At what biaxial strain in the (100) plane does the minimum direct gap of GeS (Pnma) reach 1.08 eV, to within 0.01 eV? We answer this with calculations using rev-vdW-DF2 in VASP. The runs are restricted to -1.5, -1, -0.5 and 0 %, and no other settings can be used.

At -1 %, the first calculation gives 1.00 eV. The value is too low. A second run, at -1.5 %, is needed to see which direction helps, and it gives 0.90 eV. A straight line through the last two runs reaches the target at about -0.60 %. The nearest available setting is -0.5 %, which gives 1.08 eV. This is within the tolerance, so the search stops here.